The task: find the strain along [0001] under uniaxial stress at which Si2GeC (R3m) has a transverse strain of 1.256 %, to within 0.100 %. Each run is a PET-OMat-S calculation in UPET 0.3.1. The choice is limited to -3, -1.5, +1.5 and +3 %, the only settings at which runs can be made.

Start with −1.5 %: the result is 0.698 %. Because a crystal that is stretched in one direction usually shrinks across it, a value that is too low points to −3 %. That run gives 1.325 %. The result is within the tolerance, so no more runs are needed. The search took two runs.